Finding a target volume per atom among crystals that contain copper

The aim was to find which of 15 crystals that contain copper had a volume per atom of 14.18 Å³, within 0.60 Å³. The volume per atom was calculated for one candidate at a time with r2SCAN in VASP 6.6.1.

The mean atomic mass of every candidate was already known and is listed below.

| candidate | structure | mean atomic mass (u) |
|---|---|---|
| Cu4SeS | Amm2 | 60.9 |
| Cu6BiPS8 | F-43m | 54.9 |
| LaLuCu2Te2O2 | P4mm | 91.0 |
| VCu3S4 | P-43m | 46.2 |
| InCuAu2Bi | P3m1 | 156.3 |
| Al6CuPt | P4/mmm | 52.6 |
| GaCuSn2O6 | R3 | 46.7 |
| CuAgHgGeTe4 | Ama2 | 119.4 |
| AlCu2Ir | R3m | 86.6 |
| Ba2CuAuAs2 | P-6m2 | 114.2 |
| In3Cu | P3m1 | 102.0 |
| Sc2CuAu | P4/mmm | 87.6 |
| Ti2AlNiCu12 | Fmm2 | 59.0 |
| AlCuMo2 | P4/mmm | 70.6 |
| MgCu2 | P6/mmm | 50.5 |

Candidates were chosen using a trend seen in earlier results for crystals that contain copper, where a higher mean atomic mass mostly came with a larger volume per atom. The first candidate was GaCuSn2O6, with a volume per atom of 11.36 Å³. Being too low, this pointed to a crystal with a higher mean atomic mass. The choice was Cu4SeS, with 60.9 u, and it gave 17.04 Å³. A straight line through the last two results put the target at a mean atomic mass of about 53.8 u. Of the crystals left, Cu6BiPS8 came nearest (54.9 u), and it gave 18.79 Å³. For Cu6BiPS8, the value moved the wrong way despite the rule of thumb, which showed that the mean atomic mass was not the only factor. The search was continued. Being too high, this pointed to a crystal with a lower mean atomic mass. The choice was MgCu2, with 50.5 u, and it gave 14.14 Å³. This crystal satisfied the target within the tolerance, and no further candidates were checked.